# Locating the strain along [1-100] under uniaxial stress at which YSc2N3 (P-3m1) attains a given uniaxial stress

At what strain along [1-100] under uniaxial stress does the uniaxial stress of YSc2N3 (P-3m1) reach -2.833 GPa, within 0.500 GPa? We answer this with PBE calculations in GPAW 26.7.0. Runs are limited to -1.6, -0.8, +0.8 and +1.6 %, and no intermediate settings are available.

We begin at +1.6 %, which gives 5.114 GPa. Physically, more stretching needs more tensile stress. As the value so far is too high, the next run was made with +0.8 %, which yields 2.612 GPa. The last two results define a straight line that meets the target at about -0.94 %. At -0.8 %, the nearest setting available, the value is -2.659 GPa. With this, the target of -2.833 GPa is met within the tolerance, and the search stops here.

The table below gives the complete set of runs described here, in chronological order.

| strain (%) | uniaxial stress (GPa) |
|---|---|
| 1.6 | 5.114 |
| 0.8 | 2.612 |
| -0.8 | -2.659 |